# Finding the pressure that gives CoPtW2 (Pmm2) a target Fermi velocity

The aim is to find the pressure that brings the Fermi velocity of CoPtW2 (Pmm2) to 4.94 ×10⁵ m/s, within 0.01 ×10⁵ m/s. Each run is an r2SCAN calculation in VASP. For reference, the available settings are 0, 2, 4 and 8 GPa, and no others.

At 0 GPa, the first calculation yields 4.83 ×10⁵ m/s. Since the first run already used the outermost setting and fell short, only one side of the range is left to try. With 2 GPa, the value comes out at 4.88 ×10⁵ m/s. A linear estimate from the last two runs puts the target near 4.4 GPa. The closest setting that can be used is 4 GPa, and it gives 4.93 ×10⁵ m/s. The result meets the target within the tolerance, which ends the search after three runs.